## Finding the strain along [001] under uniaxial stress that gives Ba2HfRuO6 (Fm-3m) a target density

The goal is a density of 8.067 g/cm³, within 0.005 g/cm³, for Ba2HfRuO6 (Fm-3m), and the setting we vary is the strain along [001] under uniaxial stress. All runs use PBEsol in VASP. Runs are only possible at the following settings: -0.75, 0, +0.75 and +1.5 %.

The search begins at +1.5 %, where the value is 8.031 g/cm³. Our current value is too low. Physics points the way here: stretching a crystal usually lowers its density. Following that, we moved to +0.75 % and obtained 8.068 g/cm³. That is close enough to the target of 8.067 g/cm³, and no further runs are needed.